This search goes through 10 crystals of space group I-42d one at a time, calculating the volume per atom with MACE-MPA-0+D3(BJ) in MACE, until one reaches 26.4 Å³ within 0.6 Å³. The mean atomic mass is already known for each candidate:

| candidate | mean atomic mass (u) |
|---|---|
| Mg2GeO4 | 26.5 |
| MgSiN2 | 20.1 |
| AlAgS2 | 49.7 |
| AgInTe2 | 119.5 |
| GeO2 | 34.9 |
| AgGaS2 | 60.4 |
| GaCuSe2 | 72.8 |
| InAlN2 | 42.5 |
| SnS2 | 60.9 |
| Ge2SiN4 | 32.8 |

The choice is guided by earlier results for crystals of space group I-42d: in these, a higher mean atomic mass usually comes with a larger volume per atom.

First up is Mg2GeO4: its volume per atom comes out at 12.3 Å³. Too low. A higher mean atomic mass should help, so SnS2 (60.9 u) comes next, giving 26.2 Å³. The search ends with SnS2, which gives 26.2 Å³, after two runs in all.